### BaSrTa2O6 (Amm2): adjusting the pressure to match a given lattice parameter a

The task: find the pressure at which BaSrTa2O6 (Amm2) has a lattice parameter a of 7.771 Å, give or take 0.007 Å. Each trial is a PET-OMat-S calculation run in UPET 0.3.1. For this exercise, a calculation can be done at 0, 4, 8 and 16 GPa, but not in between or beyond these values.

We start at 8 GPa. The result is 7.687 Å.

The current value is too low, and pressure usually shortens the lattice parameters. Both together point to 0 GPa as the next setting. Running it gives 7.769 Å.

This is within the tolerance, so the search ends here.